For 15 crystals that contain ruthenium, r2SCAN calculations in GPAW determine the density of states near the Fermi level one crystal at a time until one matches 0.50 states/eV per atom within 0.03 states/eV per atom. Earlier calculations give the mean nearest-neighbour distance of each candidate, listed below.

```
candidate     structure  mean nearest-neighbour distance (Å)
SrRuO3           I4/mcm                                2.099
IrRu3             P-3m1                                2.642
TiRu          CsCl type                                2.659
TiTaNb2Ru4         Amm2                                2.675
Co2RuSi6          P-3m1                                2.294
Al2CoRu         Heusler                                2.526
NbRu3        Cu3Au type                                2.740
RuSe2            rutile                                2.447
LaRu2P2          I4/mmm                                2.510
NiRu2          fluorite                                2.408
CoPt2RuSi4           Pm                                2.351
TaAlRhRu           P4mm                                2.624
BaRu2            P6/mmm                                2.763
NbAlCuRu           Pmmm                                2.630
Co3RuSi2Ge2          Cm                                2.353
```

Earlier results for crystals that contain ruthenium show that those with a larger mean nearest-neighbour distance mostly have a higher density of states near the Fermi level. This guides the choice among the candidates.

For NbRu3, the first candidate, the calculation yields 1.06 states/eV per atom. Too high, so we choose RuSe2, whose mean nearest-neighbour distance is smaller at 2.447 Å. Its result is 0.49 states/eV per atom. The result falls within the tolerance of the target, so this crystal is the one sought, found after two runs.